Which of the crystals of space group Pmm2 has the minimum optical phonon frequency we want

The goal is to find, among 12 crystals of space group Pmm2, one with a minimum optical phonon frequency of 55.4 cm⁻¹ to within 4.0 cm⁻¹. We compute the minimum optical phonon frequency candidate by candidate, using PBEsol in the unnamed plane-wave code. From earlier calculations we already know the volume per atom of each candidate:

<table>
<tr><th>candidate</th><th>volume per atom (Å³)</th></tr>
<tr><td>AlGa2InSb4</td><td>30.12</td></tr>
<tr><td>AlGa3Bi3P</td><td>28.46</td></tr>
<tr><td>Ti2TaMoSi4</td><td>14.75</td></tr>
<tr><td>TaWSiC</td><td>13.36</td></tr>
<tr><td>SrTi2PbO6</td><td>12.12</td></tr>
<tr><td>SrCaPI</td><td>41.27</td></tr>
<tr><td>Ta2WMoN4</td><td>10.30</td></tr>
<tr><td>VWSiC</td><td>12.28</td></tr>
<tr><td>Nb3MoN4</td><td>10.28</td></tr>
<tr><td>NbWSiC</td><td>13.38</td></tr>
<tr><td>Mg3Cd3SeS5</td><td>19.10</td></tr>
<tr><td>Ga2In2AsP3</td><td>23.28</td></tr>
</table>

Going by earlier results for crystals of space group Pmm2, those whose volume per atom is larger mostly have a minimum optical phonon frequency that is lower. That steers the next pick.

Starting with AlGa3Bi3P, we get a minimum optical phonon frequency of 27.8 cm⁻¹. The result lies below the target. The next candidate therefore has a smaller volume per atom, namely Ga2In2AsP3 at 23.28 Å³, and gives 54.8 cm⁻¹. This is the crystal that meets 55.4 cm⁻¹, and we stop.